Searching crystals that contain nitrogen for a target minimum direct gap

Which of 13 crystals that contain nitrogen has a minimum direct gap of 7.65 eV, within 0.20 eV? The minimum direct gap is calculated with GLLB-SC in GPAW, one candidate at a time. Before these calculations, all structures had been relaxed with r2SCAN.

The mean atomic mass of each candidate is already known:

```
candidate  structure  mean atomic mass (u)
Sn3N4           P31c                    59
ScAl3N4           Cm                    23
GaH3NF3         Aem2                    18
Si2PbN4       P2_1/m                    46
Al2GaInN4         Cm                    37
HfGe5N8         R-3m                    47
ScN         P6_3/mmc                    29
Ge3Sn3N8        R-3m                    49
Si3N4         P6_3/m                    20
GaAlN2         I-42d                    31
Zr3Ge3N8        R-3m                    43
Sc3GaN4         Cmmm                    33
SrGe6N8         Imm2                    42
```

Earlier results for crystals that contain nitrogen show that those with a higher mean atomic mass mostly have a smaller minimum direct gap, and this guides the choice.

The search starts with Sc3GaN4, which gives 1.99 eV. The value falls short, so the next candidate has a lower mean atomic mass: GaH3NF3 (18 u), giving 9.08 eV. A straight line through the last two results puts the target at a mean atomic mass of about 21 u. Of those left, Si3N4 comes nearest (20 u), and it gives 7.54 eV. This crystal is the one that was looked for, so the search ends here.